Aim: find the pressure at which ZrHf2Se4S2 (Cm) has a band gap of 0.466 eV, within 0.040 eV. Calculations with r2SCAN+D3(BJ) in VASP. The calculations can be done at 0, 2, 4 and 8 GPa and at no other settings.

The first calculation, at 2 GPa, yields 0.666 eV. Result too high, direction unknown from one point. Run at 8 GPa gives 0.152 eV.

From a linear estimate through the last two points, the target lies at about 4.3 GPa. The nearest setting available is 4 GPa, which gives 0.464 eV. The target was 0.466 eV, and this result is within tolerance. Done.